The question is which of 11 films that contain gallium has a surface energy of 0.495 J/m², within 0.040 J/m². I calculated candidates one at a time using SevenNet-l3i5 in SevenNet.

For each candidate, the mean nearest-neighbour distance from earlier calculations is as follows.

```
candidate	crystal structure	film	mean nearest-neighbour distance (Å)
Al4GaSb3P2(11-20)	R3m	8.3 Å	2.509
Ga2SbAs(11-20)	R3m	4.2 Å	2.481
GaIn2SbAs2(11-20)	P3m1	4.4 Å	2.597
GaAlAs2(11-20)	R3m	8.0 Å	2.458
GaSb(11-20)	wurtzite	4.3 Å	2.628
GaInN2(010)	Cm	5.1 Å	1.962
ScGaO3(11-20)	R-3	7.8 Å	1.947
AlGaCo2(110)	P4/mmm	10.1 Å	2.452
InGaZnO4(11-20)	R3m	8.3 Å	1.968
Li4Mg2GaAu(11-20)	R3m	9.2 Å	2.721
KZn2Ga2(100)	P4/nmm	4.4 Å	2.737
```

I chose the next candidate using a trend from earlier results for films that contain gallium: where the mean nearest-neighbour distance is larger, the surface energy is mostly lower. I began with KZn2Ga2(100) and got 0.326 J/m². Too low. I moved to GaSb(11-20), whose mean nearest-neighbour distance is smaller at 2.628 Å, and got 0.354 J/m². Below the target, so I went to a smaller mean nearest-neighbour distance. Al4GaSb3P2(11-20) (2.509 Å) gives 0.490 J/m². That is close enough to 0.495 J/m², so the search ends with this crystal.